I looked for the biaxial strain in its plane at which Bi4Te3S3 (single layer) has an ionisation energy of 5.62 eV, allowing 0.01 eV either way, and used PBEsol in VASP for every run. Runs can be done at 0, +0.8, +1.6 and +2.4 % and at no other setting.

The first run, at 0 %, gave 5.48 eV.
The first run, made at the limit of the available settings, produced a value that was too low. All remaining candidates therefore lay on one side of it, and of these I took +1.6 %, which gave 5.62 eV.
Since this lies within the tolerance, no further runs were needed. The search took two runs in total.